To find a crystal with a minimum direct gap of 2.0 eV, within 0.2 eV, candidates from a set of 11 crystals of space group P-3m1 are calculated one by one. The calculations use mBJ in VASP 6.6.1. The calculations use structures that had first been relaxed with PBEsol.

The table below lists the mean atomic mass of each candidate, which was known before the search began.

```
candidate,mean atomic mass (u)
Sr3HfTi2O9,45.4
Cs2PtC2,97.0
BaMg2Sb2,85.9
Cs4PdPtC4,88.1
BaMg2P2,49.6
Y2O3,45.2
Sr2HfSnS6,66.5
LuScO3,53.6
Ba2SnS3,81.6
Mg2HgO3,49.5
K2GeF6,29.4
```

Within crystals of space group P-3m1, previous results show an opposite trend between the two properties: as the mean atomic mass increases, the minimum direct gap mostly decreases. The next candidate is chosen with this in mind. For the first candidate, LuScO3, the calculation gives 5.2 eV. To bring the result down, the search picks a crystal with a higher mean atomic mass: Ba2SnS3 (81.6 u). It gives 2.4 eV. Drawing a straight line through the last two points gives a mean atomic mass of roughly 85.6 u for the target, and the nearest remaining candidate, BaMg2Sb2 (85.9 u), yields 2.0 eV. With this result the search is complete. It took three runs in total.